For SiSn2C (R3m), a density of 6.340 g/cm³ is wanted, with a tolerance of 0.020 g/cm³. The pressure is changed from run to run, and the density is calculated each time with LDA in CP2K 2026.2. Runs are restricted to a fixed set of settings, namely 0, 2, 4 and 6 GPa.

First, the calculation is run at 2 GPa, giving 6.210 g/cm³. The result obtained so far is too low. This can be corrected by using the fact that pressure raises the density. On that basis 6 GPa is chosen, giving 6.482 g/cm³.

A straight line through the last two runs reaches the target at about 3.9 GPa. The nearest setting available is 4 GPa, where 6.353 g/cm³ is obtained. The difference from the target, 6.340 g/cm³, is now within the tolerance, so the search can be ended.